For 9 crystals that contain silver, the aim is to find one with a bulk modulus of 11.61 GPa (tolerance 2.00 GPa). The bulk modulus was obtained one candidate at a time, using PET-MAD-S 1.6 in UPET 0.3.1. For each candidate, volume per atom is already known from earlier calculations and is listed here:

```
candidate            volume per atom (Å³)
Li4CuAgP2 (R3m)                     13.08
AlCuAgIr (P3m1)                     14.44
In4AgAu3I4N4 (C2)                   24.30
Al2CuAgSe4 (I-4)                    23.07
Al2CuAgS4 (I-4)                     19.76
BaLaAg4 (F-43m)                     24.19
Na2Ag2TeSe (P4mm)                   23.75
Cs2ScAgCl6 (P4/mmm)                 29.65
Cs4LiAgBi2 (Amm2)                   44.55
```

Earlier results for crystals that contain silver indicate that those with a larger volume per atom mostly have a lower bulk modulus, and the choice was guided by this.

1. A first calculation for Al2CuAgSe4 yields 60.68 GPa.
2. To bring the result down, Cs2ScAgCl6 was tried, having a larger volume per atom of 29.65 Å³. It gives 22.46 GPa.
3. The value is too high. A candidate with a larger volume per atom, Cs4LiAgBi2 at 44.55 Å³, was calculated next and yields 11.87 GPa.

The search therefore stops here, since this is the crystal that was sought.